In this part we want to find the share of W replaced by In at which the mean nearest-neighbour distance of W (bcc) reaches 2.84 Å, within 0.02 Å. To answer this we ran calculations with PBEsol in VASP 6.6.1. The runs were limited to 0, 25, 50, 75 and 100 %, so no other settings were available to us.

We started at 100 % and got 3.22 Å.

The value from the first run, at the extreme setting, was too high. With only one direction left to go, we moved on to 75 %. This run gave 2.99 Å.

A straight line through the last two runs reaches the target at about 59 %. The nearest setting we can use is 50 %, and it gives 2.84 Å.

That lies within the tolerance of the target, so no more runs are needed.